Goal: a band gap of 1.664 eV (within 0.004 eV) for MgCd4Te5 (R3m), reached by changing the strain along [1-100] under uniaxial stress. Calculations were done with HSE06 in the unnamed plane-wave code. The possible settings were 0, +0.75, +1.5 and +2.25 %, and runs were restricted to these.

The first run, at 0 %, gave 1.718 eV. After the first run at the end of the range gave too high a value, the only settings left were on one side of it. We ran +0.75 % next. The result was 1.691 eV. A linear estimate from the last two runs gave about +1.50 %. At +1.5 %, the nearest available setting, the result was 1.662 eV. With that, the target was met and the search was closed.